# Setting the effective hole mass of GaCd2AgS4 (I-42m) through the share of S replaced by Se

The share of S replaced by Se is sought at which the effective hole mass of GaCd2AgS4 (I-42m) reaches 0.555 mₑ, within 0.010 mₑ. This is answered by calculations with r2SCAN in the unnamed code. The runs are limited to 0, 25, 75 and 100 %.

The first run is made at 75 %. It gives 0.334 mₑ. This result is too low. To find the direction, a second run is needed. At 0 %, it gives 0.549 mₑ. The tolerance is met, so no further runs are needed.